This search looked for the biaxial strain in the (001) plane that brought the band gap of Ba2ZrTiO6 (P4/mmm) to 1.73 eV, within 0.01 eV, using PBE calculations in Quantum ESPRESSO. All crystal structures came from an earlier relaxation with PBEsol. Runs were possible only at -3, -1.5, 0, +1.5 and +3 %.

The first run, at 0 %, gave 1.87 eV.

The value exceeded the target, and one run alone gave no direction. A run at +1.5 % followed and gave 1.80 eV.

A straight line through the last two runs reached the target at about +3.0 %. The nearest available setting was +3 %, which gave 1.73 eV.

This met the target within the tolerance. In all, three runs were made.